The question here is at which biaxial strain in the (0001) plane the density of Nb5MoC3N3 (P3m1) reaches 7.953 g/cm³, to within 0.020 g/cm³. We answer it with PBE calculations in VASP. Any answer must be taken from the settings that can actually be run, which are -1.5, -0.75, 0, +0.75 and +1.5 %.

A first calculation at +0.75 % yields 8.050 g/cm³.

The value so far is too high. Since stretching a crystal usually lowers its density, the next run moves to +1.5 %, which gives 7.965 g/cm³.

That is within the tolerance, and the search is complete.